Here the question was which of 10 crystals that contain indium reaches a band gap of 0.39 eV, to within 0.04 eV. The candidates were done one after another with LDA in CP2K 2026.2. Here is the mean nearest-neighbour distance of each candidate, taken from earlier calculations:

```json
[
  {"candidate": "Ga5In3As8", "structure": "Amm2", "mean nearest-neighbour distance (Å)": 2.473},
  {"candidate": "Ga2InN3", "structure": "P-3m1", "mean nearest-neighbour distance (Å)": 2.150},
  {"candidate": "AlIn3N4", "structure": "R-3m", "mean nearest-neighbour distance (Å)": 2.222},
  {"candidate": "AlIn3P4", "structure": "P-4m2", "mean nearest-neighbour distance (Å)": 2.465},
  {"candidate": "AlGaIn2N4", "structure": "Pm", "mean nearest-neighbour distance (Å)": 1.953},
  {"candidate": "ScAlGa2In2N6", "structure": "P1", "mean nearest-neighbour distance (Å)": 1.957},
  {"candidate": "In4AsP3", "structure": "P-43m", "mean nearest-neighbour distance (Å)": 2.544},
  {"candidate": "GaInAs2", "structure": "P-4m2", "mean nearest-neighbour distance (Å)": 2.496},
  {"candidate": "Zn3InSe3S", "structure": "P4/mmm", "mean nearest-neighbour distance (Å)": 2.630},
  {"candidate": "InS", "structure": "P6_3/mmc", "mean nearest-neighbour distance (Å)": 2.503}
]
```

For crystals that contain indium, earlier results suggest a trend: the mean nearest-neighbour distance and the band gap tend to move in opposite directions, so those with a larger mean nearest-neighbour distance mostly have a smaller band gap. This guides which one to pick.

I started with AlIn3P4, which gives 1.04 eV.

The value is too high. Going to a larger mean nearest-neighbour distance leads to Zn3InSe3S at 2.630 Å, which gives 0.00 eV.

A linear estimate from the last two runs gives a mean nearest-neighbour distance of roughly 2.568 Å. The nearest crystal still available is In4AsP3 (2.544 Å), with a result of 0.26 eV.

Drawing a straight line through the last two points, the target should lie near a mean nearest-neighbour distance of 2.501 Å. The closest remaining candidate is InS at 2.503 Å, which gives 0.68 eV.

So the search ends here with no hit. It is worth seeing how that conclusion is reached. The results and the guiding rule together say the wanted crystal should have a mean nearest-neighbour distance between 2.503 Å and 2.544 Å, and when I checked the candidates we had not run yet, none of them fell between those values. The closest result was In4AsP3's, at 0.26 eV.